Which pressure gives MoTeO6 (P4/mmm) a mean nearest-neighbour distance of 1.901 Å? We accept any result within 0.003 Å. To find out, we run PBE calculations in VASP. Keep in mind that only a few settings are available. They are 0, 5, 10 and 20 GPa.

Let us start with 20 GPa. The result is 1.851 Å. The current value is too low. Here the physics helps, since pressure usually brings the atoms closer together. The next setting is therefore 10 GPa. It gives 1.874 Å. From the last two runs, a linear estimate gives about -1.7 GPa. The nearest available setting is 0 GPa. It yields 1.901 Å. We have hit the target within the tolerance. The search is over.